**The thickness of a film with (100) faces that gives MgZnCdO3 (Imm2) a chosen band gap**

This entry records a search for the thickness of a film with (100) faces at which MgZnCdO3 (Imm2) attains a band gap of 0.94 eV to within 0.01 eV, using PBEsol in VASP. Calculations for this entry are available only at 5, 6.7, 8.3 and 10 Å.

Starting at 5 Å, the calculation gives 1.15 eV. Too high at the extreme setting, so the next run moves inward. At 8.3 Å the result is 1.00 eV. That moved toward the target without reaching it. Going further, to 10 Å, gives 0.94 eV. This meets the target of 0.94 eV within the tolerance, and the search is complete.